Using MACE-MPA-0 in MACE, runs at several settings of biaxial strain in the (11-20) plane are made until the density of Mg2GeSnO6 (R3) lies within 0.01 g/cm³ of 5.13 g/cm³. At settings other than -2, -1, 0, +1 and +2 %, no runs are possible.

At 0 %, the first run gives 5.22 g/cm³. The value so far is too high. Since stretching a crystal usually lowers its density, the next setting is +1 %, which gives 5.15 g/cm³. The last step went the right way but not far enough, so the next run is at +2 %, further on. It gives 5.09 g/cm³. As the target of 5.13 g/cm³ sits between the results of the neighbouring settings +1 % and +2 % and neither is within the tolerance, no setting fits. +1 % is the closer of the two, at 5.15 g/cm³. Drawing a straight line between the two results, the target would be met at about +1.3 %.